The question here is which pressure gives Cs2CaSnBr6 (P4/mmm) a lattice parameter a of 5.7582 Å, within 0.0080 Å. We calculate the lattice parameter a with PBE, using Quantum ESPRESSO 7.5. We can only run the calculations at 0, 0.5, 1 and 2 GPa.

The search starts at 0 GPa, where the result is 5.8455 Å. The current value is too high, and pressure usually shortens the lattice parameters. The next setting is therefore 1 GPa. It returns 5.7560 Å. Since the value is within the tolerance, the search ends.